Search over pressure for a target band gap of ScGaIn2N4 (Cm)

For ScGaIn2N4 (Cm), I searched for the pressure that brings the band gap to 1.20 eV ± 0.01 eV. All runs used PBEsol in SIESTA 5.4.2. My runs are restricted to a fixed set of settings, namely 0, 2.5, 5 and 7.5 GPa.

At 7.5 GPa, the first result was 1.26 eV.

Because the first result was too high at the extreme setting, only one side of the range is left to search. I took 5 GPa next and obtained 1.20 eV. The result lies within the tolerance of the target, so no further runs are needed.